**Search over biaxial strain in the (001) plane for a target density in Sc2GaInN4 (P2_1/m)**

At what biaxial strain in the (001) plane does the density of Sc2GaInN4 (P2_1/m) come to 6.11 g/cm³, within 0.01 g/cm³? To answer this, we ran calculations with PET-OMat-S in UPET at a sequence of settings. Our runs are restricted to -2.4, -1.6, -0.8 and 0 %, which means any answer must come from among these points.

The first run, at 0 %, gave 5.96 g/cm³. The value obtained so far was too low, and since stretching a crystal usually lowers its density, the search moved to -0.8 %, which gave 6.03 g/cm³. A straight line through the last two runs reaches the target at about -1.71 %. The nearest available setting is -1.6 %, and the run there gave 6.11 g/cm³. This lies within the tolerance, so the search ended here after three runs.